Calculations with r2SCAN in GPAW 26.7.0 are used to answer one question: at which strain along [001] under uniaxial stress does Na2SrGeS4 (I-42m) reach a density of 2.914 g/cm³, within 0.005 g/cm³? Only a fixed set of settings can be run: -3, -1.5, 0, +1.5 and +3 %.

The search begins at 0 %, and this run gives 2.880 g/cm³.

Here the result is too low. Since stretching a crystal usually lowers its density, we can tell where to look rather than guess. The next run uses -3 %, and it yields 2.925 g/cm³.

The runs at -3 % and 0 % bracket the target. A run at -1.5 %, which lies between them, gives 2.902 g/cm³.

The settings -3 % and -1.5 % are neighbours, and the target of 2.914 g/cm³ lies between their results. Neither result is within the tolerance, though. The closest is -3 %, with 2.925 g/cm³. A straight line between the two results reaches the target at about -2.3 %.